## ZrHfSe2S2 (P3m1): choosing the biaxial strain in the (0001) plane to reach a given volume per atom

This section determines the biaxial strain in the (0001) plane at which ZrHfSe2S2 (P3m1) has a volume per atom of 22.600 Å³, to within 0.070 Å³, using PBE+D3(BJ) calculations in the unnamed plane-wave code. Only a fixed set of settings could be run, namely -1.2, 0, +1.2 and +2.4 %.

At 0 %, the first calculation yielded 23.030 Å³. The last result was too high, and because stretching a crystal usually gives it more volume, the following run used −1.2 %. It returned 22.601 Å³. Since this value lies within the tolerance, no further runs were needed, and the search took two runs in total.